## Finding the biaxial strain in the (010) plane at which WMo3Te6S2 (Imm2) reaches a wanted mean nearest-neighbour distance

This search targets a mean nearest-neighbour distance of 2.6256 Å (within 0.0005 Å) for WMo3Te6S2 (Imm2), varying the biaxial strain in the (010) plane. All runs use r2SCAN+rVV10 in VASP. Runs can be performed at 0, +0.5, +1 and +1.5 %, but not at any intermediate setting.

We start at 0 %, which gives 2.6183 Å. So far the value is too low. We know that stretching a crystal usually moves its atoms apart, so the search continues with +0.5 % and obtains 2.6218 Å. Fitting a straight line to the last two runs gives about +1.04 %. Running at +1 %, the nearest setting, yields 2.6254 Å. This is within the tolerance, so the search ends here after three runs.